Finding a crystal with the required mean nearest-neighbour distance among crystals that contain aluminium

Find which of 10 crystals that contain aluminium has a mean nearest-neighbour distance within 0.0300 Å of 2.7203 Å. Each candidate is calculated in turn, using MACE-MPA-0 in MACE. The mean atomic mass, already known for each candidate, is listed below.

| candidate | structure | mean atomic mass (u) |
|---|---|---|
| Al2Ag2SO3 | C2 | 43.72 |
| Mg2Sc2AlGaO8 | Pm | 25.94 |
| MnAl4Au | I422 | 59.97 |
| Al2Co3Cu3 | Amm2 | 52.68 |
| SrNbAl2O6 | R32 | 33.05 |
| Al5BN6 | P3m1 | 19.15 |
| Al2Cu3Rh3 | R-3m | 69.17 |
| AlW | Cmmm | 105.41 |
| TiAl8CuRh2 | Cmmm | 44.42 |
| Al4O5 | Cmcm | 20.88 |

Earlier results suggest that, for crystals that contain aluminium, a higher mean atomic mass usually comes with a larger mean nearest-neighbour distance, so we choose accordingly. The calculation for Al4O5, taken first, gives 1.8953 Å. Too low. We therefore take Al2Cu3Rh3, whose mean atomic mass is higher (69.17 u), and obtain 2.5638 Å. The value is too low. Moving to a higher mean atomic mass, AlW (105.41 u) gives 2.7054 Å. The result agrees with the target of 2.7203 Å within the tolerance, so this is the crystal sought.